A target maximum zone-centre phonon frequency without LO shift among crystals with the rock-salt structure

Here's a search through 12 crystals with the rock-salt structure for a maximum zone-centre phonon frequency without LO shift of 226.5 cm⁻¹ (tolerance 10.0 cm⁻¹). Each maximum zone-centre phonon frequency without LO shift is a PBE calculation in Quantum ESPRESSO 7.5, done one candidate at a time.

From earlier calculations we already know the mean nearest-neighbour distance of every candidate:

| candidate | mean nearest-neighbour distance (Å) |
|---|---|
| SiC | 2.027 |
| YP | 2.834 |
| MgO | 2.128 |
| LiCl | 2.575 |
| TiSi | 2.546 |
| RbH | 3.025 |
| TiB | 2.265 |
| MnTe | 2.882 |
| LaSb | 3.274 |
| HfB | 2.420 |
| LaTe | 3.242 |
| InTe | 3.138 |

Looking at earlier results for crystals with the rock-salt structure, those with a larger mean nearest-neighbour distance tend to have a lower maximum zone-centre phonon frequency without LO shift. I used that to pick candidates. Starting with MnTe, the calculated maximum zone-centre phonon frequency without LO shift is 138.4 cm⁻¹. Since the result is below the target, I picked a crystal with a smaller mean nearest-neighbour distance, LiCl with 2.575 Å, and got 168.6 cm⁻¹. That's below the target. Next is HfB, whose mean nearest-neighbour distance is smaller at 2.420 Å, and it gives 452.4 cm⁻¹. The linear estimate from the last two results is a mean nearest-neighbour distance of about 2.543 Å. TiSi comes closest among those left, with 2.546 Å, and gives 392.9 cm⁻¹. After four runs, I have to report that the search came up empty. The results and the search rule both point to a mean nearest-neighbour distance somewhere between 2.546 Å and 2.575 Å, and there's no untried candidate in that interval. LiCl's value of 168.6 cm⁻¹ was the nearest we got.